For Bi5Sb3 (R3m), the pressure that gives a lattice parameter c of 11.70 Å, within 0.04 Å, is sought here with r2SCAN in VASP. Calculations can be carried out only at the following settings: 0, 1.5, 3 and 4.5 GPa.

The search starts at 0 GPa, which gives 12.10 Å. So far the result is too high, and pressure usually shortens the lattice parameters. This points to 3 GPa as the next setting, which yields 11.45 Å.

From a linear estimate through the last two runs, the target lies near 1.8 GPa. The run at 1.5 GPa, the closest available, gives 11.71 Å. This is within the tolerance of the target, and the search ends.

Listed in the following table are all runs, in the order they were made.

| pressure (GPa) | c (Å) |
|---|---|
| 0 | 12.10 |
| 3 | 11.45 |
| 1.5 | 11.71 |